# Determination of the pressure at which SrSe (rock salt) reaches a target volume per atom

Objective: find the pressure at which the volume per atom of SrSe (rock salt) reaches 28.60 Å³ within 0.20 Å³. Each run is an r2SCAN calculation in GPAW 26.7.0. Runs are available only at the following settings: 0, 2, 4 and 8 GPa.

First run: setting 8 GPa, result 27.03 Å³. Because pressure lowers the volume per atom, and the value obtained so far is too low, the search moves to 2 GPa. This run gives 29.64 Å³. A straight line through the two most recent results crosses the target at approximately 4.4 GPa. Calculated at 4 GPa: 28.63 Å³. This value lies within the tolerance around the target of 28.60 Å³, so the search stops here.

Runs, in chronological order:

| pressure (GPa) | volume per atom (Å³) |
|---|---|
| 8 | 27.03 |
| 2 | 29.64 |
| 4 | 28.63 |